# Looking through crystals that contain iron for a set value of longitudinal speed of sound

Which of these 12 crystals that contain iron comes to a longitudinal speed of sound of 5.24 km/s within 0.10 km/s? Candidates are taken one at a time, with SevenNet-0 calculations in SevenNet 0.13.0.

The mean atomic mass is available for all the candidates, as follows.

| candidate | structure | mean atomic mass (u) |
|---|---|---|
| NaFeSn | P6_3/mmc | 65.85 |
| FeCo2MoP2 | P-62m | 55.27 |
| FeSO4F | C2/c | 24.41 |
| FeCo3Ni3 | R3m | 58.39 |
| Sc2FeBiO6 | R3 | 45.07 |
| Fe2CoPt | Cmmm | 91.43 |
| Fe3Co3Pb2C2 | Pmmm | 78.28 |
| Li4FeF7 | F-43m | 18.05 |
| HfFePb | P-62m | 147.18 |
| HfFeIr6 | Fm-3m | 173.46 |
| Ca2VFeO6 | P4/mmm | 28.29 |
| Fe2CoNi5 | Pmmm | 58.01 |

The choice is steered by earlier results for crystals that contain iron, in which mean atomic mass and longitudinal speed of sound mostly move in opposite directions, a higher mean atomic mass going with a lower longitudinal speed of sound.

We begin with Fe3Co3Pb2C2. Its longitudinal speed of sound is calculated as 4.35 km/s. Since that is too low, Sc2FeBiO6 is run next for its lower mean atomic mass (45.07 u). It gives 6.07 km/s. Linear estimate from the last two results: a mean atomic mass of about 61.10 u. The closest remaining candidate is FeCo3Ni3, at 58.39 u, which gives 4.05 km/s. On a straight line through the last two results, the target would lie at a mean atomic mass of roughly 50.54 u. Among the remaining candidates FeCo2MoP2 comes closest, with 55.27 u. It gives 5.51 km/s. As the result is above the target, the next candidate should have a higher mean atomic mass. Fe2CoNi5, at 58.01 u, comes out at 5.22 km/s. This crystal is the one sought, and the search ends.